Objective: identify which of 12 crystals of space group P3m1 that contain ruthenium has a degree of spin polarisation near the Fermi level of 44 %, within 1 %. The degree of spin polarisation near the Fermi level is calculated for one candidate at a time with PBE in GPAW 26.7.0. Each candidate is listed with its mean atomic mass, which does not need to be calculated.

| candidate | mean atomic mass (u) |
|---|---|
| Co3Ag2Ru | 82 |
| Co8RhRu | 68 |
| CoNiRu | 73 |
| Co3Ir2Ru | 110 |
| Co3Cu2Ru | 67 |
| Ta2CrRuN4 | 71 |
| CrRuN2 | 45 |
| NiRhRu | 88 |
| Co3Rh2Ru | 81 |
| NiRu | 80 |
| Co3Ni2Ru | 66 |
| NiIrRu | 117 |

Selection rule, valid for crystals of space group P3m1 that contain ruthenium: a higher mean atomic mass mostly indicates a lower degree of spin polarisation near the Fermi level, according to earlier results.

Run 1, Ta2CrRuN4: 14 %. Below target. Selecting a lower mean atomic mass: Co3Ni2Ru, mean atomic mass 66 u, result 43 %. The value lies within the tolerance around the target of 44 %, so this crystal is the one sought.